Finding a prescribed minimum direct gap within crystals of space group R3m

Which of 10 crystals of space group R3m has a minimum direct gap of 2.090 eV, to within 0.100 eV? To answer this, the minimum direct gap is calculated for one candidate at a time, with revPBE in SIESTA 5.4.2.

For each candidate, the formation energy is already known from previous calculations. These values are collected below.

```
candidate    formation energy (eV/atom)
Cd5Te2Se2S                        −0.52
LaCuPCl                           −0.93
HfSi3O8                           −2.69
LaCuNCl                           −1.09
LaCuSbCl                          −0.65
Si3SnO8                           −2.08
Al3Ga2As3P2                       −0.48
Al6GaP7                           −0.62
LaCuAsCl                          −0.86
Si3GeO8                           −2.20
```

The choice is guided by earlier results for crystals of space group R3m, in which those with a higher formation energy mostly have a smaller minimum direct gap.

The search begins with Cd5Te2Se2S, for which the calculation gives 0.192 eV. As the result lies below the target, the next choice is Si3SnO8, with a lower formation energy of −2.08 eV/atom. It gives 2.715 eV. That is too high, so the next candidate is a crystal with a higher formation energy: LaCuNCl, whose formation energy is −1.09 eV/atom. It gives 2.317 eV. The result is above the target. We therefore move to a higher formation energy and take LaCuPCl (−0.93 eV/atom), which gives 2.105 eV. LaCuPCl meets the target with 2.105 eV, after four runs.